Target: a mean nearest-neighbour distance of 1.91 Å for LuYAl2O6 (P-3m1), within 0.01 Å. Setting: pressure. Method: PBE in CP2K 2026.2. Calculations are available only at 0, 5, 10 and 20 GPa.

Run one uses 0 GPa and gives 1.94 Å. So far the value is too high. The next setting is 5 GPa, chosen because pressure usually brings the atoms closer together. It gives 1.93 Å. The last step went the right way but not far enough. The next run, at 10 GPa, gives 1.91 Å. This value is close enough to 1.91 Å. The search is complete after three runs.